Calculations with HSE06@PBE in GPAW 26.7.0 were made for one candidate after another, to find among 12 films with (110) faces one with an ionisation energy of 9.04 eV within 0.20 eV. Before these calculations, all structures had been relaxed using PBE. The following table gives the band gap of the candidates, as found in earlier calculations.

<table>
<tr><th>candidate</th><th>crystal structure</th><th>film</th><th>band gap (eV)</th></tr>
<tr><td>Ba3ZnP2S(110)</td><td>P4/mmm</td><td>13.2 Å</td><td>1.091</td></tr>
<tr><td>Cd2As2O7(110)</td><td>C2/m</td><td>16.7 Å</td><td>3.348</td></tr>
<tr><td>Ba2AgSb(110)</td><td>Heusler</td><td>14.8 Å</td><td>0.593</td></tr>
<tr><td>SiGe(110)</td><td>zinc blende</td><td>5.9 Å, H-capped</td><td>2.174</td></tr>
<tr><td>SnS2(110)</td><td>I-42d</td><td>13.0 Å</td><td>2.514</td></tr>
<tr><td>Li2Zn3InN3(110)</td><td>–</td><td>10 Å, In at the surface</td><td>1.744</td></tr>
<tr><td>SiS2(110)</td><td>I-42d</td><td>6.0 Å</td><td>3.348</td></tr>
<tr><td>Ba2YTaO6(110)</td><td>Fm-3m</td><td>9.0 Å</td><td>3.743</td></tr>
<tr><td>In2Si2O7(110)</td><td>C2/m</td><td>15.7 Å</td><td>3.904</td></tr>
<tr><td>SiO2(110)</td><td>rutile</td><td>9.0 Å</td><td>5.490</td></tr>
<tr><td>SnSiO4(110)</td><td>I4_1/amd</td><td>4.6 Å</td><td>3.230</td></tr>
<tr><td>LiBO2(110)</td><td>I-42d</td><td>4.5 Å</td><td>6.664</td></tr>
</table>

In earlier results for films with (110) faces, those with a larger band gap had mostly shown a higher ionisation energy. The candidates were selected on this basis.

Calculation began with In2Si2O7(110), whose ionisation energy came out at 8.64 eV. Since the value was below the target, the search moved to a larger band gap with SiO2(110), at 5.490 eV, which gave 9.13 eV. This crystal met the tolerance, and the search stopped after two runs.